The aim was to find the biaxial strain in the (001) plane at which the maximum zone-centre phonon frequency without LO shift of HfTiO4 (I-4m2) reached 667.6 cm⁻¹, within 3.0 cm⁻¹. Calculations with PBE in VASP 6.6.1 were used to answer this. Only the settings -0.75, 0, +0.75 and +1.5 % were available for the runs.

Starting at 0 %, the calculated value was 660.3 cm⁻¹. Being too low, the first result alone did not indicate which way to move. A second run at +0.75 % gave 643.4 cm⁻¹. The step had moved the value the wrong way. A run on the other side, at −0.75 %, gave 676.9 cm⁻¹. The target of 667.6 cm⁻¹ fell between the results of −0.75 % and 0 %, two neighbouring settings, and neither result was within the tolerance. The search therefore ended without a match. Of the two, 0 % came closest, with 660.3 cm⁻¹. Interpolating linearly between the two results gave an estimate of about −0.33 % for the target.